### GaInCu2O4 (P-3m1): volume per atom against biaxial strain in the (0001) plane

At what biaxial strain in the (0001) plane does the volume per atom of GaInCu2O4 (P-3m1) reach 13.09 Å³, within 0.05 Å³? To be settled by MACE-MPA-0+D3(BJ) calculations in MACE. Calculations are limited to the settings -2.4, -1.2, 0, +1.2 and +2.4 %.

The first calculation, at 0 %, comes out at 12.64 Å³.

As the value is too low and stretching a crystal usually gives it more volume, the search moves to +2.4 %. This gives 13.09 Å³.

That meets the target of 13.09 Å³ within tolerance. No further runs needed.